The question here is at which pressure the density of LiBr (rock salt) comes to 4.5 g/cm³, to within 0.1 g/cm³. Calculations with PBEsol in Quantum ESPRESSO 7.5 are used to find it. We are restricted here to a fixed set of settings, namely 0, 5, 10 and 15 GPa.

Our starting point is 0 GPa. There the result is 3.6 g/cm³. The result is too low. Physics helps with the next choice here: pressure raises the density. Following this, we move to 5 GPa, which gives 4.1 g/cm³.

Fitting a straight line to the last two points, we expect the target at roughly 9.0 GPa. The closest available choice, 10 GPa, yields 4.5 g/cm³. This is within the tolerance, so the search ends here.